Task: among 12 crystals of two elements, find one with an elastic constant C11 of 261 GPa ± 20 GPa. Each candidate is calculated separately with PET-OMat-S in UPET.

Table: volume per atom of each candidate, from earlier calculations.

| candidate | structure | volume per atom (Å³) |
|---|---|---|
| FeW3 | R-3m | 15.181 |
| TaCo7 | P4/mmm | 11.533 |
| Al5Ru | R-3c | 15.047 |
| Fe3Sb | Cu3Au type | 13.647 |
| LiAu | CsCl type | 15.246 |
| PtPb2 | I4/mcm | 24.476 |
| VCl | rock salt | 18.366 |
| Nb4W3 | R-3m | 17.853 |
| WN | WC type | 10.363 |
| Si11Sn | P-4m2 | 21.492 |
| HfO2 | fluorite | 10.868 |
| Zn3Ni | Cu3Au type | 13.128 |

Earlier results for crystals of two elements show that those with a larger volume per atom mostly have a lower elastic constant C11. This guides the choice of candidates.

VCl comes first and gives 94 GPa. Since that is too low, Al5Ru, with a smaller volume per atom of 15.047 Å³, is next. Result: 171 GPa. A straight line through the last two results gives a target volume per atom of about 11.168 Å³. HfO2, at 10.868 Å³, is the closest one left and yields 559 GPa. From the last two results, a linear estimate puts the target near a volume per atom of 14.078 Å³. The next candidate is therefore Fe3Sb, with 13.647 Å³. It gives 144 GPa. Linear estimate: volume per atom ≈ 12.864 Å³. Closest remaining candidate: Zn3Ni, at 13.128 Å³. Result: 127 GPa. Zn3Ni breaks the rule of thumb: its result lies further from the target, so more than the volume per atom plays a part. Since that is too low, TaCo7, with a smaller volume per atom of 11.533 Å³, is next. Result: 280 GPa. The crystal fits the target 261 GPa. The search is finished.